Calculations with PET-OMAD-S in UPET were used to determine the pressure at which MnCo2 (CdI2 type) attains a maximum zone-centre phonon frequency without LO shift of 338 cm⁻¹, within 1 cm⁻¹. Within this study, runs can be made at 0, 2.5, 5 and 7.5 GPa and at no other setting.

Our initial setting of 0 GPa gives 320 cm⁻¹. 5 GPa was tried next, because the first run, made at the end of the range of settings, gave a value that was too low and left candidates on one side only. It gave 332 cm⁻¹. Linear estimation from the last two results places the target near 7.5 GPa, so we ran 7.5 GPa, which yields 338 cm⁻¹. With 338 cm⁻¹ at 7.5 GPa, the search ends after three runs.